# Finding the biaxial strain in the (111) plane that gives AlN (rock salt) a target birefringence

This page tracks a search for the biaxial strain in the (111) plane that brings the birefringence of AlN (rock salt) to 0.0176 within 0.0030, with each run done in Quantum ESPRESSO 7.5 at the PBE level. These calculations start from structures that had already been relaxed with PBEsol. Only the settings -2, -1, 0, +1 and +2 % are available for runs, so the search is limited to these.

Starting from 0 %, the result is 0.0000. This is too low, and a single run does not tell us which way to go, so a second run is made at +1 %. It gives -0.0157. From a straight line through the previous two points, the target should lie at roughly -1.1 %. Running at the nearest setting, -1 %, gives 0.0159. This meets the tolerance, and the search is finished.